At which pressure does the lattice parameter c of Zr5Si2C3 (R-3m) reach 47.30 Å, within 0.04 Å? Calculations with LDA in the unnamed code are used to find out. The accessible settings are limited to 0, 3, 6 and 12 GPa.

A first calculation at 0 GPa yields 48.16 Å. The value so far is too high. Since pressure usually shortens the lattice parameters, the next setting is 3 GPa. It gives 47.90 Å. The last two runs, joined by a straight line, meet the target near 9.9 GPa. Of the available settings, 12 GPa is closest. It gives 47.27 Å. This is within the tolerance, and the search ends.

The runs described above are listed below in the order in which they were made.

| pressure (GPa) | c (Å) |
|---|---|
| 0 | 48.16 |
| 3 | 47.90 |
| 12 | 47.27 |